The aim was to find the strain along [1-100] under uniaxial stress at which the density of ZrHfC2 (R-3m) reached 9.623 g/cm³, within 0.010 g/cm³. This was determined by calculations with PBE in VASP. Only the settings -3.6, -2.4, -1.2 and 0 % were accessible to the calculations.

The search began at 0 %, where the result was 9.525 g/cm³. The current value was too low, and because stretching a crystal usually lowers its density, the search turned to the side this implied. At −1.2 % the result was 9.592 g/cm³. The direction of the last step was correct, but the target had not yet been reached. A run at −3.6 % gave 9.722 g/cm³. Since the target fell between the values at −3.6 % and −1.2 %, an intermediate setting, −2.4 %, was chosen next. The result was 9.658 g/cm³. The search therefore found no suitable setting. Of the two neighbouring settings −2.4 % and −1.2 %, whose results lay on either side of the target of 9.623 g/cm³, −1.2 % was closer, with 9.592 g/cm³. Linear interpolation gave an estimate of about −1.8 %.